The question was at which strain along [1-100] under uniaxial stress the band gap of BN (P6_3/mmc) reached 3.356 eV, within 0.005 eV. I answered it with calculations using GFN1-xTB in tblite 0.8.0. Only the settings -1.5, -0.75, 0, +0.75 and +1.5 % were available for runs, so I could not check anything in between.

My first run was at 0 %. It gave 3.346 eV. This was too low. With only one result I could not tell which way to move, so the second run was at −0.75 %, giving 3.372 eV. The search ended without a match. 3.356 eV lay between the results for the neighbouring settings −0.75 % and 0 %, yet both missed it by more than the tolerance. I reported 0 %, which gave 3.346 eV, as the closest. Linear interpolation between the two put the target at roughly −0.29 %.